**Mean nearest-neighbour distance of MgSiN2 (R3m) as a function of biaxial strain in the (0001) plane**

The aim is to find the biaxial strain in the (0001) plane at which the mean nearest-neighbour distance of MgSiN2 (R3m) reaches 1.796 Å, within 0.002 Å. Calculations with PET-OMat-S+D3(BJ) in UPET are used to answer this. Calculations are available only at -3, -1.5, 0, +1.5 and +3 %, so the question can be answered only for these settings.

The search begins at 0 %, where the result is 1.785 Å. It is known that stretching a crystal usually moves its atoms apart. With the current value too low, the search therefore continues at +1.5 %, where the result is 1.796 Å. This lies within the tolerance, and the search ends.